The task is to identify, among 8 crystals that contain arsenic, a crystal whose formation energy equals -1.65 eV/atom within 0.06 eV/atom. Calculations are performed with SevenNet-0+D3(BJ) in SevenNet for one candidate at a time.

The following table lists the volume per atom of each candidate, as known from earlier calculations.

| candidate | structure | volume per atom (Å³) |
|---|---|---|
| SrZnAsF | P4/nmm | 18.77 |
| Bi3AsO7 | P-1 | 14.13 |
| Al5As4P | R3m | 22.22 |
| Al2SbAsO8 | P222 | 14.94 |
| AlGa2InSbAs3 | P3m1 | 25.55 |
| AlIn2AsN2 | Cm | 17.57 |
| Al2AsP | P3m1 | 21.47 |
| Ga5As4P | R3m | 22.30 |

For crystals that contain arsenic, earlier results indicate that a larger volume per atom mostly comes with a higher formation energy, so the next candidate is picked accordingly.

For Al2AsP, with which the search opens, the result is -0.50 eV/atom. The result is above the target, so we continue with Al2SbAsO8, a candidate with a smaller volume per atom (14.94 Å³), and obtain -1.66 eV/atom. That agrees with the target of -1.65 eV/atom closely enough, so this is the crystal in question, and the search stops.